Dependence of the volume per atom of Ge2Sb2Te5 (P-3m1) on the strain along [11-20] under uniaxial stress

The aim is to find the strain along [11-20] under uniaxial stress at which the volume per atom of Ge2Sb2Te5 (P-3m1) reaches 29.903 Å³, within 0.030 Å³. Calculations with rev-vdW-DF2 in VASP are used to answer this. Calculations are available only at the settings -2, -1, 0, +1 and +2 %.

The initial run is made at 0 % and gives 30.140 Å³. It is established that stretching a crystal usually gives it more volume. Since the value so far is too high, the search moved to −2 %, where the calculation gave 29.887 Å³. Since this value is within the tolerance of the target value, no further runs are needed. An interpolation between the calculated points places the exact value of 29.903 Å³ at roughly −1.87 %.